### Tuning the minimum direct gap of GaAlSb2 (P-4m2) by means of the pressure

The aim here is to find the pressure at which GaAlSb2 (P-4m2) has a minimum direct gap of 0.52 eV, within 0.02 eV, using PBE calculations in GPAW 26.7.0. Runs are possible at 0, 1, 2 and 4 GPa and at no other setting.

The first run, at 2 GPa, gives 0.60 eV. Since the value is too high and one run gives no sense of direction, 1 GPa is tried next. The result is 0.51 eV. This lies within the tolerance, so the search ends. Between the runs made, the value of 0.52 eV itself would be reached at approximately 1.11 GPa.